We require the biaxial strain in the (0001) plane that brings the volume per atom of LiNbO3 (R3c) to 10.281 Å³ (tolerance 0.050 Å³). Runs were made with UPET at the PET-MAD-S 1.6 level. Only the settings -3, -1.5, 0, +1.5 and +3 % are available for calculation.

The initial run was made at 0 % and gave 10.528 Å³. With the current result too high, the search moves to −1.5 %, because stretching a crystal usually gives it more volume. The new value is 10.312 Å³. That lies within tolerance, and no further runs are needed.